To find which of 16 crystals of four elements had a mean nearest-neighbour distance of 2.8028 Å (tolerance 0.0200 Å), I calculated the mean nearest-neighbour distance candidate by candidate using VASP with SOGGA.

For every candidate the mean atomic mass was already available, as listed below.

| candidate | mean atomic mass (u) |
|---|---|
| Zr4Ti4Ag3Au (I4mm) | 90 |
| Mg2Zn3TeSe4 (R3m) | 69 |
| Al4CoNi2Cu (Pmmm) | 43 |
| Ca3ZrHf2N6 (C2/m) | 54 |
| TiMnCo4Sn2 (P4/nmm) | 72 |
| Zn2CdSeS2 (I-4m2) | 64 |
| Mg2GaAgSe4 (I-42m) | 68 |
| Al3GaIn2P6 (P3m1) | 47 |
| CdCu2SnSe4 (I-42m) | 84 |
| AlWSe2S2 (Cmmm) | 72 |
| Mn3Ni7PdPt (Pmmm) | 73 |
| Cu2HgSiS4 (Pmn2_1) | 61 |
| Al3GaIn2N6 (P3m1) | 39 |
| ZrNb2CN2 (Imm2) | 53 |
| Ca3Zr2HfN6 (C2/m) | 47 |
| Ga2SbAsN2 (P3m1) | 61 |

In earlier results for crystals of four elements, the mean nearest-neighbour distance was mostly larger when the mean atomic mass was higher, which I used to pick the next candidate.

The first candidate was Mn3Ni7PdPt, and its mean nearest-neighbour distance came out as 2.4823 Å.

Too low, so I moved to a higher mean atomic mass and tried Zr4Ti4Ag3Au, whose mean atomic mass is 90 u. The result was 2.8102 Å.

Since that was close enough to 2.8028 Å, this crystal was the one sought.